### Target volume per atom of LaAlO3 (cubic perovskite): search over biaxial strain in the (111) plane

Runs with PBE+D3(BJ) in Quantum ESPRESSO determine at which biaxial strain in the (111) plane the volume per atom of LaAlO3 (cubic perovskite) comes to 11.321 Å³, within 0.040 Å³. Runs are possible only at the following settings: 0, +1.5, +3 and +4.5 %.

At +1.5 % the result is 11.055 Å³.

So far the result is too low, and because stretching a crystal usually gives it more volume, the search moves to +4.5 %: 11.578 Å³.

A straight line through the last two runs reaches the target at about +3.0 %. The nearest available setting, +3 %, gives 11.313 Å³.

That is close enough to the target, so the search stops here.

All runs described above are listed below in the order in which they were made.

| strain (%) | volume per atom (Å³) |
|---|---|
| 1.5 | 11.055 |
| 4.5 | 11.578 |
| 3 | 11.313 |